We have 11 crystals of space group Cm and want one with a bulk modulus of 114.88 GPa, give or take 5.00 GPa. The bulk modulus is calculated with MACE-MPA-0, using MACE 0.3.16, for one crystal at a time. For each candidate, the mean nearest-neighbour distance is known from previous calculations. We list these values first.

| candidate | mean nearest-neighbour distance (Å) |
|---|---|
| Ge2Sn2TeSe3 | 2.7777 |
| ZrHfTi4N6 | 2.1180 |
| Zn6TeSO4 | 2.0969 |
| Ga3In2As3P2 | 2.4688 |
| Tl3AsSeS2 | 2.6424 |
| Li3AlGaInO6 | 2.0121 |
| AlGaBi2 | 2.7693 |
| Mg2CdCu3O6 | 1.9874 |
| TaNbAs4 | 2.6203 |
| Si5Ge2Sn2C | 2.2534 |
| Si5Ge2C3 | 2.0000 |

Among crystals of space group Cm, a larger mean nearest-neighbour distance has mostly gone with a lower bulk modulus in earlier results. This tells us where to look first. The search starts at Ga3In2As3P2, and the bulk modulus we obtain is 62.74 GPa. We fell short, so next comes Si5Ge2Sn2C, whose mean nearest-neighbour distance of 2.2534 Å is smaller. Its result is 67.98 GPa. The result is below the target, so the next candidate should have a smaller mean nearest-neighbour distance. We take Li3AlGaInO6, whose mean nearest-neighbour distance is 2.0121 Å, and get 114.51 GPa. This crystal is the one we were looking for, since its result lies within the tolerance of the target.